# Finding the share of Br replaced by I at which ZnSnBr6 (single layer) reaches a target band gap

The question addressed here is which share of Br replaced by I brings the band gap of ZnSnBr6 (single layer) to 2.07 eV, to within 0.08 eV, and it is answered by a series of HSE06@PBE calculations with GPAW. As a preliminary step, the crystal structures had been relaxed with PBEsol, and these structures were then used unchanged. The setup permits computations at 0, 33.3, 66.7, 83.3 and 100 %, and no further settings are included in the series.

At 0 %, the starting point of the search, the result is 3.22 eV. The extreme setting used in the first run produced a value that was too high, which leaves only one side of the range open. The run with 66.7 % follows and gives 2.03 eV.

This lies within the tolerance around the target of 2.07 eV, so the search ends here after two runs. Interpolation between the results places the exact value of 2.07 eV at about 64.5 %.